This search covers 13 crystals that contain platinum. The goal is a longitudinal speed of sound of 4.136 km/s within 0.050 km/s, and candidates are calculated one after another using EAM in LAMMPS.

The table below lists the volume per atom of each candidate, taken from earlier calculations.

| candidate | volume per atom (Å³) |
|---|---|
| FeCo2Pt (Pmmm) | 11.81 |
| Cu2AgPt (I4/mmm) | 13.52 |
| NiPt3 (Cu3Au type) | 13.87 |
| NiPt (P4/mmm) | 12.61 |
| Fe3Ni4Pd2Pt3 (Pmm2) | 12.56 |
| FeNi6Pt (Fm-3m) | 11.07 |
| FeCo2Ni4Pt (P-4m2) | 11.29 |
| CoNi2Pt2 (R3m) | 12.39 |
| CoNi6Pt (P4/mmm) | 11.17 |
| AgPtMo2 (Pmm2) | 16.68 |
| FePt2Mo (P4/mmm) | 14.27 |
| Fe7Pd6Pt (P4/mmm) | 13.28 |
| Fe5Co6Pt (Pmmm) | 11.37 |

Earlier results for crystals that contain platinum show that those with a larger volume per atom mostly have a lower longitudinal speed of sound. We use this to guide the choice of the next candidate. We start with NiPt3. It gives 4.348 km/s. That is above the target, so the next candidate should have a larger volume per atom: FePt2Mo, whose volume per atom is 14.27 Å³. It gives 4.104 km/s. This crystal falls within the tolerance of the target, so the search ends with it.